Problem: at which biaxial strain in the (001) plane does the volume per atom of YSc2In2N5 (Immm) reach 12.525 Å³, within 0.030 Å³? Calculations with MACE-MPA-0+D3(BJ) in MACE answer this. Results can be obtained for -0.8, 0, +0.8 and +1.6 %, and for no other settings.

The first run, at 0 %, gives 12.440 Å³.

Next step: +0.8 %, chosen because the value is too low and stretching a crystal usually gives it more volume. This run gives 12.588 Å³. Neither 0 % nor +0.8 % gives a result within the tolerance, although the target of 12.525 Å³ lies between them and no setting exists in between. The nearer one is +0.8 %, which gives 12.588 Å³. Interpolating linearly, the target would be reached at about +0.46 %.